**Tuning the mean nearest-neighbour distance of SiGe (zinc blende) by share of Ge replaced by C**

We want the share of Ge replaced by C at which SiGe (zinc blende) has a mean nearest-neighbour distance of 2.07 Å, to within 0.03 Å. The runs below use PBEsol in GPAW. Only the settings 0, 25, 50, 75 and 100 % can be used here, so any value in between has to be judged from these runs.

A first calculation at 75 % returns 1.99 Å. That is too low, and a single run does not tell us which way to move. A second run at 100 % gives 1.89 Å.

Fitting a straight line to the last two runs gives about 55 %. The nearest available setting, 50 %, yields 2.06 Å. That meets the target within the tolerance, which ends the search after three runs.